Dependence of the uniaxial stress of La2O3 (P-3m1) on strain along [11-20] under uniaxial stress

Target: a uniaxial stress of 0.7 GPa ± 0.1 GPa for La2O3 (P-3m1). Setting varied: strain along [11-20] under uniaxial stress. Method: PET-OMat-S in UPET. Runs are available only at -2, -1, +1 and +2 %.

Run 1 at −2 %: −1.5 GPa. The current value is too low, and more stretching needs more tensile stress. This points to −1 % as the next setting. It gives −0.7 GPa. From the last two runs, a straight line places the target at roughly +0.7 %, so the nearest available setting, +1 %, is run next and gives 0.7 GPa. This meets the target of 0.7 GPa within the allowed deviation. No further runs are needed.